**Films with (001) faces and their minimum direct gaps: finding the one we needed**

Among 11 films with (001) faces, we looked for a crystal whose minimum direct gap came to 2.687 eV, to within 0.090 eV, running PBEsol in the unnamed plane-wave code for one candidate at a time.

Earlier calculations had already given us the mean nearest-neighbour distance of all the candidates. They are listed here.

```
candidate,crystal structure,film,mean nearest-neighbour distance (Å)
Li2O(001),Pnma,8.7 Å,1.8858
SnO2(001),rutile,6.4 Å,1.9869
LiNbO3(001),C2/c,9.8 Å,1.8595
Ca2VN3(001),C2/c,17.2 Å,1.9722
LaBiO4(001),C2/c,4.1 Å,2.1507
HfTiO4(001),C2/m,21.6 Å,1.9271
TaAlO4(001),C2/m,6.1 Å,1.8643
PbSe(001),–,"9 Å, Pb at the surface",2.9598
PbS(001),rock salt,11.8 Å,2.7270
BaTiS4(001),C2/c,8.3 Å,2.3082
PtI2(001),P2_1/c,13.6 Å,2.5981
```

Earlier work on films with (001) faces had shown that a larger mean nearest-neighbour distance mostly meant a smaller minimum direct gap, so we chose accordingly. We started with PbSe(001), which gave 0.680 eV. It was too low, so we went for a crystal with a smaller mean nearest-neighbour distance. That was LaBiO4(001), at 2.1507 Å, and it came out at 1.355 eV. Since the result was below the target, we moved to a smaller mean nearest-neighbour distance and took LiNbO3(001) (1.8595 Å), which gave 2.805 eV. From the last two results, a straight line gave about 1.8832 Å as the mean nearest-neighbour distance to aim for. Among the remaining crystals Li2O(001) was closest, at 1.8858 Å, and it gave 2.660 eV. So this crystal was the one, and the search ended.